Ga2CO (P3m1): reaching a target lattice parameter c by varying the pressure

We want to find the pressure at which the lattice parameter c of Ga2CO (P3m1) reaches 5.124 Å, within 0.008 Å. To answer this, we run PET-MAD-S 1.6 calculations in UPET. Calculations can be run only at the settings 0, 2.5, 5, 7.5 and 10 GPa.

At 2.5 GPa, the first calculation yields 5.159 Å. We know that pressure usually shortens the lattice parameters. With the current value too high, this points to 5 GPa as the next setting, and the run there gives 5.120 Å. The run at 5 GPa gives 5.120 Å, close enough to 5.124 Å, and the search ends after two runs. To hit 5.124 Å exactly, interpolation between the runs suggests a setting of about 4.74 GPa.